### Search among crystals of 5 elements for a specified value of the effective electron mass

Among 14 crystals of 5 elements, the one with an effective electron mass of 0.230 mₑ, within 0.020 mₑ, is sought. The effective electron mass is calculated for one candidate at a time with GLLB-SC in GPAW. Prior to these calculations, all structures had been relaxed with r2SCAN.

Values of band gap from earlier calculations are given below for all candidates.

| candidate | band gap (eV) |
|---|---|
| AlGaIn2AsP3 (Amm2) | 1.5 |
| CsKSnH6O6 (R3) | 6.9 |
| TaAlSiGeO8 (I-4m2) | 6.4 |
| Ge2Sn6Te2Se5S (Pm) | 1.3 |
| Cd2Bi2S4IBr (Cm) | 3.1 |
| KSrCO3F (P-6m2) | 8.8 |
| ScInSiGeO7 (P1) | 6.2 |
| Mg2ZnCdSe2S2 (C2/m) | 1.6 |
| ZrSi3GeSnN8 (R3m) | 2.2 |
| Mg2ZnCdSeS3 (Cm) | 3.8 |
| Mg2Zn2Cd4Te5Se3 (Pm) | 1.5 |
| Zn2CdHg2PbS6 (P1) | 1.5 |
| Mg3ZnCd4Te5Se3 (Pm) | 1.9 |
| Zn2Cd2TeSe2S (Pmm2) | 1.4 |

In earlier results for crystals of 5 elements, the band gap and the effective electron mass mostly increase together. This relation, limited to crystals of 5 elements, served as a guide in the search.

A first calculation is performed for Zn2Cd2TeSe2S and yields an effective electron mass of 0.113 mₑ. A crystal with a larger band gap is required because the result lies below the target. ZrSi3GeSnN8, with a band gap of 2.2 eV, is calculated next and gives 0.224 mₑ. This crystal is thus the one sought, and no further candidates were calculated. In total, two runs were made.